Finding the biaxial strain in the (001) plane that gives ZrSn2S6 (C2/m) a target density

I want the biaxial strain in the (001) plane at which the density of ZrSn2S6 (C2/m) reaches 4.26 g/cm³, within 0.01 g/cm³. I calculate it with rev-vdW-DF2 in Quantum ESPRESSO. I have no settings other than -2.25, -1.5, -0.75 and 0 % to work with.

First run, at −2.25 %: 4.30 g/cm³. So far the result is too high. I know that stretching a crystal usually lowers its density. That points to −1.5 %, and there I got 4.26 g/cm³. That is within the tolerance, so I stop here.